Target: a minimum direct gap of 2.8 eV, within 0.1 eV, among 11 crystals that contain arsenic. Each candidate is calculated in turn with SCAN in GPAW. All geometries come from an earlier relaxation with LDA.

Listed below is the mean atomic mass of each candidate, known in advance.

| candidate | structure | mean atomic mass (u) |
|---|---|---|
| GaIn2AsP2 | Imm2 | 73 |
| AlGaIn4As6 | P3m1 | 84 |
| AlIn7As2P6 | Pm | 73 |
| Al3AsP2 | P3m1 | 36 |
| GaAs | wurtzite | 72 |
| In2BAsP2 | Imm2 | 63 |
| Tl2SnBiAsS6 | P3 | 91 |
| AlGa4In3As8 | R3m | 78 |
| Ga4AsP3 | Amm2 | 56 |
| Li2SnBiAsS6 | P3 | 55 |
| GaIn7As2P6 | Pm | 76 |

As earlier results for crystals that contain arsenic show, a higher mean atomic mass usually means a smaller minimum direct gap. Candidates are chosen with this in mind. GaAs was calculated first and gives 1.0 eV. The value is below target. A lower mean atomic mass should help, so Al3AsP2 (mean atomic mass 36 u) was run next and gives 2.9 eV. This is the crystal the search was looking for, so it ends here.